Finding the pressure that gives BaSrTi2O6 (P4/mmm) a chosen lattice parameter c

Using rigid-ion Morse in LAMMPS, we look for the pressure that brings the lattice parameter c of BaSrTi2O6 (P4/mmm) to 7.7699 Å, with a tolerance of 0.0080 Å. The available settings are limited to 0, 3, 6 and 12 GPa.

Starting at 0 GPa, the result is 7.9319 Å. Our current value is too high, and pressure usually shortens the lattice parameters. The search therefore moves to 6 GPa, which gives 7.8419 Å. A linear estimate from the last two runs points to about 10.8 GPa. The nearest setting we can use is 12 GPa, and it gives 7.7650 Å. This is close enough to the target, and no further runs are needed.